### Finding the biaxial strain in the (001) plane at which Zn4Si2GeSnN8 (P1) reaches a target minimum direct gap

The question is at which biaxial strain in the (001) plane the minimum direct gap of Zn4Si2GeSnN8 (P1) reaches 2.11 eV, within 0.01 eV. We answer it with PBE calculations in GPAW. The settings we can actually compute are -3, -2, -1 and 0 %, and no others.

We start at 0 % and get 1.95 eV. The first run used a setting at the end of the range. Its result was too low. Only settings on one side remain. The next run uses -2 %. It gives 2.11 eV. The search ends at -2 % with 2.11 eV, after two runs.